This search looks for the biaxial strain in the (10-10) plane that brings the density of K3NaS2O8 (P-3m1) to 2.770 g/cm³ within 0.007 g/cm³, using VASP 6.6.1 with PBEsol. Calculations are possible at -1.2, 0, +1.2 and +2.4 %, and at no other settings.

Running at 0 % first, we obtain 2.720 g/cm³. The result so far is too low. Since stretching a crystal usually lowers its density, the next run moves to −1.2 %, which gives 2.765 g/cm³. This meets the target within the tolerance. The search took two runs in total.